At which biaxial strain in the (001) plane does the effective hole mass of LaLuTa2O8 (C2) come to 1.947 mₑ, within 0.010 mₑ? This is determined with PBE in CP2K 2026.2. Computations were restricted to -1, 0, +1 and +2 %.

A first run at 0 % gives 1.861 mₑ. This is too low, and one run does not show which way to go, so a second run is made at -1 %. It gives 1.940 mₑ. This lies within tolerance, so the search stops after two runs.